This problem asks for the pressure that brings the density of HgCdTe2 (P3m1) to 6.585 g/cm³, within 0.030 g/cm³. Each run is a PW91 calculation in SIESTA. The settings for which runs can be made are limited to 0, 1, 2 and 4 GPa. Values between or beyond these cannot be calculated.

The first run, at 0 GPa, gives 6.457 g/cm³. The result so far is too low, and since pressure raises the density, the setting 1 GPa is the appropriate next step. It gives 6.604 g/cm³. This lies within the tolerance of the target value, and no further runs are needed.